# Pressure needed to reach a target maximum atomic spin moment in Sr2TiMnO6 (P4/mmm)

Using PBE in SIESTA 5.4.2, we determine at which pressure the maximum atomic spin moment of Sr2TiMnO6 (P4/mmm) comes to 2.56 μB, within 0.01 μB. Keep in mind that runs exist only for 0, 4, 8 and 12 GPa, so the answer must be one of these settings.

We begin at 0 GPa, where the calculation gives 2.64 μB. The search began at one boundary of the settings, where the value proved too high. Moving to the only side left, it tries 4 GPa and finds 2.60 μB. The last two results, joined by a straight line, reach the target at about 8.0 GPa. Taking the nearest available setting, 8 GPa, gives 2.56 μB. The value is within the tolerance, which completes the search after three runs.